This section traces a search for the share of As replaced by Te at which the distance to the site's neighbours of Al6SbAs4P (C222) equals 2.741 Å, within 0.010 Å, based on r2SCAN calculations performed in GPAW. It should be kept in mind that the calculations were restricted to 0, 6.25, 12.5 and 25 %.

We begin at 6.25 %, where the calculation yields 2.697 Å.

The value lies below the target. Since one run alone cannot show the direction, we try 12.5 % next and obtain 2.704 Å.

The last step went in the right direction but not far enough, so the next run goes further, to 25 %. It gives 2.741 Å.

That result is close enough to the target, so no further runs are needed. In total the search took three runs.

Taken together, the runs described above are shown in the table that follows, in the order they were completed.

```
share replaced (%)	mean distance to neighbours (Å)
6.25	2.697
12.5	2.704
25	2.741
```